At which biaxial strain in its plane does the density of states near the Fermi level of HfNbS4 (single layer) reach 0.392 states/eV per atom, to within 0.006 states/eV per atom? Calculations with PBEsol in FLEUR answer the question. The available runs cover -2, -1, 0, +1 and +2 % and nothing in between.

The first run, at 0 %, gives 0.374 states/eV per atom.

This falls short of the target, but with only one result the direction is unclear. A second run at −2 % gives 0.332 states/eV per atom.

A linear estimate based on the last two runs lands at about +0.9 %, so the next run uses +1 %, the nearest available setting. It gives 0.403 states/eV per atom.

Between 0 % and +1 %, neighbours among the available settings, the results bracket the target of 0.392 states/eV per atom without either landing inside the tolerance. +1 % comes closest, at 0.403 states/eV per atom. Linear interpolation places the target at about +0.6 %.